The search covers 14 crystals that contain zinc for a minimum direct gap of 3.02 eV, within 0.09 eV. Each candidate is run separately with HSE06 in VASP. The geometries used here were relaxed with r2SCAN beforehand. Known mean atomic mass of the candidates:

```
candidate           mean atomic mass (u)
Zn7Se3S4 (R3m)                        59
MgZnO2 (P3m1)                         30
Zn2Pb2SeS3 (P3m1)                     90
ZnTe (wurtzite)                       96
ZnCd2Te3 (P3m1)                      112
ZnCu2GeS4 (I-4)                       49
Zn5Te4Se (Cm)                         92
Zn3TeS2 (P3m1)                        65
MgZn3SeS3 (R3m)                       49
Zn3HgSeS3 (P3m1)                      71
ZnAu2GeTe2Se2 (P1)                   118
LiZnSb (P6_3mc)                       65
ZnSnO3 (Pnma)                         46
ZnCu2GeTe4 (Ama2)                     97
```

Earlier results for crystals that contain zinc show that a higher mean atomic mass mostly goes with a smaller minimum direct gap, which guides the choice. ZnCu2GeTe4 comes first. Its minimum direct gap is 0.35 eV. The result is too low. Next comes MgZnO2, whose mean atomic mass is lower (30 u). It gives 3.52 eV. The linear estimate from the last two results is a mean atomic mass of about 41 u. The closest remaining candidate is ZnSnO3, at 46 u: 3.06 eV. This is the crystal that was wanted, and the search ends.